Calculations with MACE-MPA-0 in MACE 0.3.16 are used to find the biaxial strain in the (0001) plane at which the strain normal to the plane of NaBiH6 (R-3) equals 1.47 % to within 0.20 %. Within this work, runs are possible at -1.5, -0.75, +0.75 and +1.5 % and at no other settings.

At +0.75 %, the first run yields −0.93 %. It is known that a crystal that is stretched in a plane usually gets thinner across it. With the present value too low, the next run therefore uses −0.75 %, which yields 1.04 %.

The last step went the right way but not far enough, so the next run is at −1.5 %, further on. It gives 2.19 %. No setting reaches the target. The neighbouring settings −1.5 % and −0.75 % give results on either side of 1.47 %, but neither lies within the tolerance. The closer of the two is −0.75 %, with 1.04 %. A straight line between the two results reaches the target at about −1.03 %.